The target is a minimum direct gap of 3.619 eV ± 0.005 eV for LaAlO3 (cubic perovskite). The shear strain between [110] and [001] is varied, and each setting is evaluated with PBE in FLEUR MaX-R8.1. The runs are restricted to the settings 0, +0.75, +1.5 and +2.25 %.

The search was started at +2.25 %, where a value of 3.520 eV was obtained. The first run was made at the extreme end of the available settings, and its result was too low. Only settings on one side therefore remain, and +1.5 % was taken next. It gave 3.555 eV.

A linear estimate from the last two results places the target near +0.13 %. The closest available setting is 0 %, which gave 3.619 eV. This is within the tolerance of the target, and the search was ended after three runs.